The degree of spin polarisation near the Fermi level of 11 crystals that contain arsenic is calculated one by one with PW91 (SIESTA 5.4.2) until one reaches 27.87 % within 2.00 %. Crystal structures were relaxed with PBEsol before these calculations.

Listed below: candidates and mean atomic mass (known beforehand).

```
candidate	structure	mean atomic mass (u)
BaCoPtAs2	I-4m2	108.2
CsFe2As2	I4/mmm	78.9
BaCoNiAs2	I-4m2	81.0
Mn2Cu2SbAs	P4mm	72.3
Mn2Cu2AsP	P4mm	57.1
BaCoPdAs2	I-4m2	90.5
Fe2Ni2AsP	R-3m	55.8
Mn2Cu2PbAs	P4mm	86.5
BaCo2As2	I4/mmm	81.0
Zn3CrAs2Cl2	Cmm2	58.6
Mn2Cu2BiAs	P4mm	86.8
```

Guide for the search: in earlier results for crystals that contain arsenic, degree of spin polarisation near the Fermi level mostly falls as mean atomic mass rises, a higher mean atomic mass going with a lower degree of spin polarisation near the Fermi level.

First candidate: Zn3CrAs2Cl2. Degree of spin polarisation near the Fermi level: 96.09 %. Above target. The next candidate, BaCoPdAs2, has a higher mean atomic mass of 90.5 u and returns 3.14 %. To bring the result up, CsFe2As2 is calculated next, with a lower mean atomic mass of 78.9 u. It gives 66.52 %. A line through the last two points gives mean atomic mass near 86.0 u. Mn2Cu2PbAs, at 86.5 u, is nearest. Result 28.74 %. This is the crystal sought. Search closed.